### Search for the share of Si replaced by Ge that yields a specified volume per atom in VCoSi (half-Heusler)

For VCoSi (half-Heusler), the share of Si replaced by Ge is sought at which a volume per atom of 12.998 Å³ is obtained, with a tolerance of 0.030 Å³. All runs were carried out with PBEsol in Quantum ESPRESSO 7.5. Only the settings 0, 25, 50, 75 and 100 % could be sampled in the runs.

At 100 %, a value of 13.473 Å³ is obtained. With the first run placed at the extreme setting and its value too high, all remaining candidates lay on one side. Of these, 75 % was calculated next and yielded 13.312 Å³.

A straight line through the last two results reaches the target at about 26 %. The nearest available setting, 25 %, gives 12.998 Å³. Since the deviation from 12.998 Å³ is within the tolerance, this setting was accepted and the search was terminated after three runs.